From 15 crystals of space group P3m1, a crystal with a maximum zone-centre phonon frequency without LO shift of 619.9 cm⁻¹, within 20.0 cm⁻¹, was sought. Each candidate was calculated individually with PBEsol in the unnamed code.

Values of the bulk modulus from earlier calculations are given for all candidates in the table that follows.

| candidate | bulk modulus (GPa) |
|---|---|
| Zn3HgSe2S2 | 66.0 |
| Ag2RhIr | 196.3 |
| NbAlPC | 138.5 |
| TaVC | 249.3 |
| Mg3Te2Se | 38.9 |
| AlIn3Sb3N | 51.1 |
| HfMoC | 222.1 |
| Ga3AlN4 | 192.1 |
| Ta2NbVC2 | 250.5 |
| Ga2InAsN2 | 108.9 |
| Cd4Te2SeS | 46.9 |
| Al2CuAg | 107.9 |
| Ga3SbAs2 | 61.3 |
| In2SbAs | 47.9 |
| In2SbP | 51.2 |

The choice was guided by earlier results for crystals of space group P3m1, in which a higher bulk modulus mostly went with a higher maximum zone-centre phonon frequency without LO shift.

A first calculation for Ta2NbVC2 yielded a maximum zone-centre phonon frequency without LO shift of 675.8 cm⁻¹. The value was above the target. A crystal with a lower bulk modulus, HfMoC at 222.1 GPa, was calculated next and yielded 632.2 cm⁻¹. This matched the target of 619.9 cm⁻¹ within the tolerance, so this crystal was the one being looked for.